### Biaxial strain in the (100) plane as a handle on the volume per atom of LaLuO3 (Pnma)

Task: find the biaxial strain in the (100) plane at which the volume per atom of LaLuO3 (Pnma) reaches 13.803 Å³, within 0.030 Å³. Each trial is a PBEsol calculation in VASP 6.6.1. You may choose from -3.6, -2.4, -1.2 and 0 %, and no other settings are possible.

A first calculation at -2.4 % yields 13.989 Å³. So far the result is too high, and it is known that stretching a crystal usually gives it more volume. The search therefore continues with -3.6 % and obtains 13.803 Å³. That is close enough to 13.803 Å³ to lie within the tolerance, so the search stops after two runs.